## Which of the crystals that contain palladium has the wanted maximum atomic spin moment

This entry searches 11 crystals that contain palladium for one with a maximum atomic spin moment of 3.8 μB, allowing 0.1 μB. I calculate candidates in turn with rSCAN, using VASP. Before these calculations, all structures were relaxed with PBE. Earlier calculations provide the density of states near the Fermi level for all candidates, listed here.

| candidate | DOS within 0.2 eV of the Fermi level (states/eV per atom) |
|---|---|
| Co3Pd (R-3m) | 0.927 |
| FePd3 (Cu3Au type) | 0.618 |
| MnFeNi3Pd3 (P4mm) | 0.559 |
| Ni2PdPt (P4mm) | 0.956 |
| Co3Pd (P-6m2) | 0.824 |
| Co4PdPt (R-3m) | 0.943 |
| Mn2CoPd (P-6m2) | 0.346 |
| Ni2Pd (Immm) | 1.339 |
| Zr3CoPd2Ge3 (Amm2) | 0.466 |
| Fe2CoPd (P-6m2) | 1.130 |
| MnPd3 (Cu3Au type) | 0.800 |

For crystals that contain palladium, earlier results suggest that a higher density of states near the Fermi level mostly goes with a smaller maximum atomic spin moment, and the choice of candidates follows this. The calculation for Ni2Pd, the first candidate, gives 0.9 μB. Below target. The next choice is FePd3, with a lower density of states near the Fermi level of 0.618 states/eV per atom, giving 3.5 μB. The last two results, on a straight line, call for a density of states near the Fermi level near 0.535 states/eV per atom. MnFeNi3Pd3 comes closest with 0.559 states/eV per atom and gives 3.9 μB. So this is the crystal that fits the target of 3.8 μB. The search ends after three runs.